A transverse speed of sound of 2.84 km/s, within 0.02 km/s, was sought for HfNiSn (half-Heusler) by varying the share of Hf replaced by Zr. All runs were performed with PET-OMAD-S in UPET. Only the values 0, 25, 50, 75 and 100 % can be sampled in the calculations.

Initially, a value of 2.56 km/s was obtained at 0 %. With the first run placed at the end of the range and its value found to be too low, the settings on one side were excluded. The calculation at 50 % followed and gave 2.74 km/s. By a linear estimate, the target is reached at about 78 %. The run at the nearest setting, 75 %, yielded 2.85 km/s. The value agrees with the target of 2.84 km/s within the tolerance, and the search was therefore stopped after three runs.